# Finding a target minimum direct gap among crystals that contain carbon

The task is to find which of 13 crystals that contain carbon has a minimum direct gap of 3.13 eV, within 0.20 eV. We calculate the minimum direct gap one candidate at a time with HSE06 in VASP 6.6.1. The crystal structures come from an earlier relaxation with rev-vdW-DF2.

We have the mean atomic mass for all candidates in advance, as listed here.

```
candidate    structure  mean atomic mass (u)
SrSnCO            P3m1                 58.59
SiC           P6_3/mmc                 20.05
GeSiC2           P-6m2                 31.18
SiC           wurtzite                 20.05
PbAs2Se5C         P3m1                 84.88
SiC              P-6m2                 20.05
Al2TlPC           P4mm                 60.27
CO               P2_13                 14.00
SiC             P6_3mc                 20.05
GeC           P6_3/mmc                 42.32
SiC        zinc blende                 20.05
FeTe2C2N2         C2/m                 51.87
AlBCO             P3m1                 16.45
```

Within crystals that contain carbon, a higher mean atomic mass mostly means a smaller minimum direct gap, as earlier results show. This trend steers the selection. The first candidate is SrSnCO, with a minimum direct gap of 1.37 eV. That is too low, so the next candidate has a lower mean atomic mass: GeC, at 42.32 u. It gives 1.14 eV. The value for GeC goes the wrong way despite its mean atomic mass. The rule of thumb has limits, and the search carries on. To raise the value, we pick a crystal with a lower mean atomic mass, SiC (P6_3/mmc) at 20.05 u. It gives 1.59 eV. To raise the value, we pick a crystal with a lower mean atomic mass, CO at 14.00 u. It gives 7.89 eV. Too high. The next choice is AlBCO, with a higher mean atomic mass of 16.45 u, and it returns 3.01 eV. This crystal meets the target of 3.13 eV, so the search ends after five runs.